A target minimum direct gap among crystals that contain germanium

Goal: among 10 crystals that contain germanium, find one whose minimum direct gap is 4.601 eV within 0.100 eV. Method: vdW-DF-cx calculations in VASP 6.6.1, one candidate after another. The crystal structures were relaxed beforehand with a different method, PBE.

The table below lists the mean atomic mass of each candidate, which is already known.

| candidate | structure | mean atomic mass (u) |
|---|---|---|
| MgZn2Ge3O6 | P3m1 | 39 |
| Si3Ge5 | P-43m | 56 |
| Mg2SiGeO6 | R3 | 25 |
| Mg2ZrGeO6 | R3 | 31 |
| Si3Ge | C2/m | 39 |
| MgGeO2 | C2/m | 32 |
| Mg2TiGeO6 | R3 | 27 |
| In2Ge2O7 | Fd-3m | 44 |
| Si9Ge | I-4m2 | 33 |
| Si3Ge5 | P3m1 | 56 |

The choice is guided by earlier results for crystals that contain germanium. In these, the crystals with a higher mean atomic mass mostly have a smaller minimum direct gap.

1. The first calculation is for Si3Ge5 (P-43m) and gives 0.510 eV.
2. The value is short of the target, so a crystal with a lower mean atomic mass comes next. For Mg2ZrGeO6, with 31 u, the result is 3.881 eV.
3. This is too low, so the next candidate should have a lower mean atomic mass. We take Mg2TiGeO6, whose mean atomic mass is 27 u. It gives 3.184 eV.
4. Mg2TiGeO6 gives a result further from the target, although the rule of thumb suggested otherwise. Other factors besides the mean atomic mass play a role. The search continues. To raise the result, we choose a lower mean atomic mass. The candidate Mg2SiGeO6 (25 u) gives 4.593 eV.

This crystal meets the target of 4.601 eV within the tolerance. The search ends here, after four runs.